### Screening crystals of space group P2/m by formation energy

Among 14 crystals of space group P2/m, I looked for one with a formation energy of -1.59 eV/atom, within 0.06 eV/atom, calculating one at a time with rev-vdW-DF2 in CP2K.

For guidance I had the mean atomic mass of all candidates already, as in this table.

```
candidate   mean atomic mass (u)
NbAlAs2Cl2                    57
WSnS4                         72
WSnTe4                       135
WSnSe4                       103
NbAlBi2Cl2                   101
Zr4Si3Ge                      65
HfPtSe2S2                     99
PtWSe4                       116
Ti2NbMoN4                     43
HfMoTe2Se2                   115
HfNbS4                        67
SrCaBrN                       55
PtWTe4                       148
TaPtSe4                      115
```

Earlier results for crystals of space group P2/m show that those with a higher mean atomic mass mostly have a higher formation energy as well, so I used that to guide the choice.

1. Zr4Si3Ge came first and gave -0.60 eV/atom.
2. The value was above the target. Going to a lower mean atomic mass meant SrCaBrN, at 55 u, which gave -1.59 eV/atom.

So the answer is SrCaBrN, at -1.59 eV/atom. It took two runs.